Looking through crystals of space group Amm2 that contain nitrogen for the target density

This search covers 9 crystals of space group Amm2 that contain nitrogen. The aim is a density of 10.7 g/cm³, within 0.3 g/cm³, calculated with PBEsol in VASP, one crystal after another.

Known beforehand for all candidates, the mean atomic mass is:

```
candidate    mean atomic mass (u)
YAlGaN3                        38
HfTaN2                         97
BaNaCa5LiN2                    40
ScBN2                          21
Ti4Ta4CN7                      64
AlB3N4                         14
PbPN3                          56
GePN3                          29
SnPN3                          38
```

Within crystals of space group Amm2 that contain nitrogen, earlier results show that a higher mean atomic mass mostly means a higher density. The search relies on this rule for these crystals only. We start with HfTaN2 and get 14.8 g/cm³. The result lies above the target. Next is Ti4Ta4CN7, whose mean atomic mass is lower (64 u), and it yields 10.6 g/cm³. That matches 10.7 g/cm³, and the search ends with this crystal after two runs.